## The effective hole mass of crystals that contain indium: a targeted search

Which of 17 crystals that contain indium has an effective hole mass of 0.935 mₑ, within 0.080 mₑ? The effective hole mass was calculated for one candidate at a time with LAK in VASP. Before these calculations, all structures were relaxed with PBEsol. Earlier calculations provide the minimum direct gap for every candidate, as given in the following table.

```
candidate   structure  minimum direct gap (eV)
ScAl2InO6       P-3m1                     4.08
InAlN2            R3m                     1.58
AlIn2AsP2       I-4m2                     1.92
YAl2InN4          R3m                     2.55
Y2AlInN4          R3m                     2.00
In3BN4             Pm                     0.64
Al2InN3            Cc                     2.90
Al2In5As6P       Imm2                     1.24
AlIn2AsP2        P3m1                     1.62
LuGa2InO6       P-3m1                     3.10
GaIn2P3            Cm                     1.78
In3AsP2            Cm                     1.22
YAlIn2N4           Pm                     1.71
In7AsP6           R3m                     1.30
AlInO3            R3c                     3.38
Ga2InBiO6       P-3m1                     2.47
Ga3InP4           R3m                     1.92
```

For crystals that contain indium, earlier results indicate that the effective hole mass is mostly larger where the minimum direct gap is larger. The choice of candidates follows this tendency.

A first calculation on Ga3InP4 yields 0.313 mₑ.

The value lies below the target. YAl2InN4, whose minimum direct gap is larger at 2.55 eV, is therefore calculated next and gives 0.715 mₑ.

The last two results define a straight line. It reaches the target at a minimum direct gap of about 2.89 eV. Among those left, Al2InN3 is closest, at 2.90 eV, and gives 0.887 mₑ.

This is the crystal that was looked for, and the search concludes after three runs.